**Finding the strain along [1-100] under uniaxial stress that gives Hf2Ti2C3N (R3m) the wanted uniaxial stress**

Here's the question: at which strain along [1-100] under uniaxial stress does the uniaxial stress of Hf2Ti2C3N (R3m) reach -6.849 GPa, to within 0.700 GPa? We answer it with PBE calculations in VASP 6.6.1. Before guessing, remember that the setting can only be -1.6, -0.8, +0.8 and +1.6 %, because those are the runs we are able to do.

At +0.8 %, the first calculation comes out at 3.468 GPa. So far the result is too high. We know that more stretching needs more tensile stress. That points us to -1.6 %, which comes out at -7.285 GPa. Here the result is inside the tolerance, and the search is done after two runs.